Using UPET 0.3.1 with PET-OMat-S, we search for the strain along [0001] under uniaxial stress at which Si3Ge3N8 (P-6) reaches a volume per atom of 11.679 Å³, within 0.007 Å³. Calculations are available only at the following settings: -1, -0.5, 0, +0.5 and +1 %.

The search begins at 0 %, where the result is 11.607 Å³. The value so far is too low. Since stretching a crystal usually gives it more volume, the next setting should lie on the side this indicates, so we try +0.5 %. It gives 11.643 Å³. If we draw a straight line through the last two results, it meets the target near +1.00 %. We run at +1 %, the closest setting available, and obtain 11.680 Å³. With this, the target of 11.679 Å³ is met within the tolerance, and the search is complete.